Here it is shown how one of 13 crystals of four elements can be found with an estimated Vickers hardness within 0.3 GPa of 10.9 GPa. Each calculation is made with LDA in CP2K 2026.2 and covers a single candidate.

The bulk modulus of each candidate is known from earlier calculations and is listed in the following table.

| candidate | structure | bulk modulus (GPa) |
|---|---|---|
| Al2GaInSb4 | P-4m2 | 53.86 |
| Al2GaAs2P | P3m1 | 78.78 |
| AlGa2As2P | P3m1 | 79.03 |
| Al3GaSb2As2 | Pm | 64.09 |
| AlGa2In3Sb6 | P31m | 49.63 |
| In6SbAsP4 | C222 | 63.03 |
| AlInAsP | P3m1 | 71.53 |
| Si2Ge2SnC | Imm2 | 99.63 |
| GaIn2Sb2P | I-4m2 | 56.12 |
| GaIn3SbAs3 | Amm2 | 56.41 |
| AlGaIn2Sb4 | Pmm2 | 50.92 |
| GaIn2AsP2 | I-4m2 | 71.58 |
| B3SbAsP | P3m1 | 135.96 |

In earlier results for crystals of four elements, crystals with a higher bulk modulus mostly showed a higher estimated Vickers hardness. Candidates are therefore picked with this trend in mind.

The first candidate is B3SbAsP, for which an estimated Vickers hardness of 18.5 GPa is obtained. This result is too high, so a crystal with a lower bulk modulus is chosen next: Si2Ge2SnC, whose bulk modulus is 99.63 GPa. It gives 10.7 GPa. This crystal is therefore the one that was looked for, and the search is complete.